Selection among crystals of three elements of a crystal with a prescribed minimum direct gap

The following question is considered: which of 15 crystals of three elements has a minimum direct gap of 3.677 eV, within 0.100 eV? The minimum direct gap is obtained with LDA in SIESTA 5.4.2, one candidate after another. Prior to these calculations, the structures had been relaxed with PBEsol. The following table gives the mean atomic mass of the candidates, which is available before any calculation is made.

| candidate | structure | mean atomic mass (u) |
|---|---|---|
| Ga5SbP4 | I-4m2 | 59.4 |
| CdPb2Se3 | P-3m1 | 127.3 |
| Zr4HfO10 | I4/m | 46.9 |
| CaSnO3 | cubic perovskite | 41.4 |
| ScInO3 | C2/m | 41.6 |
| Al2SbAs | R3m | 62.7 |
| MgZnO2 | I4_1/amd | 30.4 |
| SiP2O7 | P6_3/m | 20.2 |
| In6WO12 | R-3 | 56.0 |
| Al3InO6 | R3 | 29.2 |
| Si3SnC4 | P3m1 | 31.4 |
| Zr2Hf3O10 | R-3m | 58.5 |
| TiSnO4 | R-3m | 38.4 |
| ZrHfO4 | Pmmm | 55.6 |
| Al5As4P | I-4m2 | 46.6 |

In earlier results for crystals of three elements, the minimum direct gap mostly falls as the mean atomic mass rises, a higher mean atomic mass going with a smaller minimum direct gap. This trend guides the selection. For the first candidate, MgZnO2, the calculation gives 3.138 eV. The value is too low. The next candidate is therefore SiP2O7, whose mean atomic mass is lower, at 20.2 u, and for which 6.045 eV is obtained. From a straight line through the two most recent results, a mean atomic mass of about 28.5 u is expected to meet the target. The next candidate is Al3InO6, whose mean atomic mass of 29.2 u comes closest, and the result is 3.732 eV. Since this value lies within the tolerance, the crystal is identified as the one that was sought, three runs having been made in all.